The question is which of 8 sheets that contain tin reaches an electron affinity of 4.87 eV, within 0.08 eV. Candidates are calculated one after another using rVV10 in VASP. Each candidate and its band gap, computed earlier:

```
candidate                   form  band gap (eV)
SnSb2Te4    parallel, Te over Sb           0.42
GeSnSb4Se8          single layer           0.41
GeSnI2Br2               3 layers           1.58
PtSnSe4                 2 layers           0.65
GeSnF4              single layer           3.90
SnS                     3 layers           1.13
SnO                 single layer           2.50
SnS2                    4 layers           1.19
```

The choice follows earlier results for sheets that contain tin: those with a larger band gap mostly have a smaller electron affinity. Starting with SnO: 3.05 eV. To raise the result, the next crystal has a smaller band gap: GeSnSb4Se8, at 0.41 eV. Its calculation gives 5.04 eV. A linear estimate from the last two results points to a band gap near 0.59 eV. The closest remaining candidate is PtSnSe4, at 0.65 eV, which gives 4.91 eV. This is the crystal sought, and the search ends.